Which strain along [0001] under uniaxial stress gives CoPdSi4 (R-3m) the wanted mean nearest-neighbour distance

Search for CoPdSi4 (R-3m): at what strain along [0001] under uniaxial stress is the mean nearest-neighbour distance equal to 2.3148 Å, within 0.0005 Å? Each run is an r2SCAN calculation in VASP. Runs are available only at -3, -2, -1 and 0 %.

First run: 0 %, giving 2.3245 Å. Current value: too high. It is known that stretching a crystal usually moves its atoms apart. That points to -1 %, which gives 2.3208 Å. A linear estimate from the last two runs puts the target at about -2.6 %. The next run is at -3 %, the nearest setting. Result: 2.3149 Å. This meets the target of 2.3148 Å. No further runs.